### How the biaxial strain in the (110) plane is chosen to give CsRbH2 (P4/mmm) a wanted in-plane stress

Here it is shown how the biaxial strain in the (110) plane can be found at which the in-plane stress of CsRbH2 (P4/mmm) equals −0.4 GPa to within 0.1 GPa. Each run is a calculation with PBEsol in Quantum ESPRESSO. It should be kept in mind that runs are possible at -2.4, -1.2, +1.2 and +2.4 % and at no other settings.

To begin with, a calculation is made at +1.2 %. It gives 0.4 GPa. So far the result is too high. It is known that more stretching needs more tensile stress. Accordingly, −2.4 % is tried next, and −0.9 GPa is obtained. If a straight line is drawn through the last two results, the target is reached at about −1.0 %. The run is made at the nearest available setting, −1.2 %, and gives −0.4 GPa. This meets the target: at −1.2 %, a value of −0.4 GPa is obtained.